This section determines the biaxial strain in the (001) plane that brings the strain normal to the plane of Mg2ZnO3 (I4/mmm) to 0.7 %, to within 0.1 %, using PBEsol as implemented in VASP. Calculations are available only at the settings -1.6, -0.8, +0.8 and +1.6 %.

The initial run is made at +0.8 % and gives -0.6 %. At this stage the value was too low. It is known that a crystal that is stretched in a plane usually gets thinner across it. The search therefore turned to -1.6 %, and the result was 1.3 %. A straight line through the last two runs reaches the target at about -0.84 %. The nearest available setting is -0.8 %, which gives 0.6 %. This meets the target of 0.7 % within the tolerance, and the search concludes after three runs.